## Which biaxial strain in the (001) plane brings GeO2 (rutile) to the target density?

Here we search for the biaxial strain in the (001) plane at which the density of GeO2 (rutile) equals 5.90 g/cm³ to within 0.01 g/cm³, using PBE in VASP. Calculations are only available at the following settings: 0, +0.5, +1 and +1.5 %.

The starting point is 0 %, with a result of 5.94 g/cm³. The value so far is too high. Since stretching a crystal usually lowers its density, the next setting to try is +1 %, which gave 5.85 g/cm³. A straight line through the last two runs reaches the target at about +0.44 %. The nearest available setting is +0.5 %, which gives 5.90 g/cm³. With that, the result is within the tolerance and the search is done.